Search log for Zn5Se3S2 (I-4m2): which biaxial strain in the (100) plane gives a minimum direct gap of 1.30 eV, with a tolerance of 0.01 eV? Each point is a PBE calculation in VASP 6.6.1. Only 0, +0.5, +1 and +1.5 % are available as settings for the runs.

At 0 %, the first calculation returns 1.40 eV. With the starting run at the edge of the range and its value too high, all remaining candidates lie on one side. Result for +1 %: 1.28 eV. With the target between the results at 0 % and +1 %, a point in between, +0.5 %, comes next, yielding 1.34 eV. No setting meets the tolerance. +0.5 % and +1 % are neighbours and bracket 1.30 eV, yet both miss. The nearer one is +1 %, with 1.28 eV. Linear interpolation puts the target at roughly +0.83 %.